The change in volume per atom of AlSbP2Br2 (P2/m) and the pressure needed to hit the target

To see where the change in volume per atom of AlSbP2Br2 (P2/m) comes to -4.6 % within 0.3 %, I varied the pressure and calculated each case with PBEsol in VASP 6.6.1. The settings available to me are 1, 2, 3 and 4 GPa, and nothing in between.

I started at 3 GPa and got -6.3 %. Since the value was too low and one run says nothing about the direction, I checked 2 GPa too and found -4.5 %. This meets the target of -4.6 % within the tolerance, and I ended the search after two runs.